## Tuning the in-plane stress of NaPd2 (P6_3/mmc) by biaxial strain in the (0001) plane

For NaPd2 (P6_3/mmc), the biaxial strain in the (0001) plane is sought that gives an in-plane stress of -5.090 GPa, with a tolerance of 0.400 GPa. All runs use PET-MAD-S 1.6 in UPET 0.3.1. Only the settings -2.4, -1.2, +1.2 and +2.4 % are available for the calculations.

The first run is made at -1.2 % and gives -2.224 GPa. The current result is too high. It is known that more stretching needs more tensile stress, so the search moves to -2.4 %, where the value is -4.825 GPa. The result agrees with the target of -5.090 GPa to within the tolerance, so the search is complete after two runs.